## Tuning the minimum direct gap of SnS2 (P6_3mc) by number of layers

We looked for the number of layers at which SnS2 (P6_3mc) has a minimum direct gap of 2.38 eV, to within 0.02 eV, using HSE06@PBE in GPAW 26.7.0. All calculations started from structures that had been relaxed with PBE+D3(BJ). Calculations could be set up at 1, 2, 3 and 5 layers and at no other settings.

The search began at 2 layers. The result was 2.47 eV. The value was above the target. Since the direction was not yet known, we tried 5 layers next and got 2.28 eV.

The results at 2 layers and 5 layers bracketed the target. A run at 3 layers, in between, gave 2.37 eV. This was close enough to 2.38 eV, which ended the search after three runs.